We search 8 films that contain arsenic for an ionisation energy of 5.40 eV, with a tolerance of 0.02 eV. Candidates are calculated one by one using LDA in SIESTA.

For each candidate the band gap is already known from previous calculations, as shown below.

| candidate | crystal structure | film | band gap (eV) |
|---|---|---|---|
| Al2Ga2In2As3P3(100) | – | 8 Å, P at the surface | 1.07 |
| CdSnAs2(11-20) | R-3m | 4.0 Å | 1.00 |
| GaAs(110) | zinc blende | 10.0 Å | 0.75 |
| AlGaInAs3(11-20) | P3m1 | 4.1 Å | 1.69 |
| GaInSbAs(11-20) | R3m | 8.5 Å | 0.83 |
| Ga3As2P(11-20) | P3m1 | 3.9 Å | 1.61 |
| Al2Ga4Sb3As3(11-20) | – | 8 Å, Sb at the surface | 0.56 |
| BeGeAs2(11-20) | R3m | 3.8 Å | 0.88 |

Within films that contain arsenic, earlier results show that the ionisation energy is mostly higher when the band gap is larger. Candidates are chosen with this in mind.

First we calculate GaAs(110): the ionisation energy is 5.06 eV. The result falls short of the target. We pick a crystal with a larger band gap, Al2Ga2In2As3P3(100) at 1.07 eV, and obtain 5.26 eV. Since the value is below the target, the next choice is Ga3As2P(11-20), whose band gap is larger at 1.61 eV. The result is 5.39 eV. This crystal meets the target of 5.40 eV, and the search stops here.